# Tuning the density of states near the Fermi level of NiPd (R-3m) through the thickness of a film with (10-10) faces

To find the thickness of a film with (10-10) faces at which NiPd (R-3m) attains a density of states near the Fermi level of 1.792 states/eV per atom, within 0.010 states/eV per atom, we performed a series of PBE calculations with SIESTA. Since runs are possible only at 3.9, 4.7, 5.4 and 6.2 Å, the answer is restricted to these values.

The first calculation, at 6.2 Å, gives 1.596 states/eV per atom. With the first run at the edge of the range giving too low a value, the search could continue in one direction only, and the run at 4.7 Å then gave 1.736 states/eV per atom. The last step moved the value in the right direction but not far enough, so we continued to 3.9 Å, which gives 1.793 states/eV per atom. The result is thus within the tolerance, and the search concluded after three runs in total.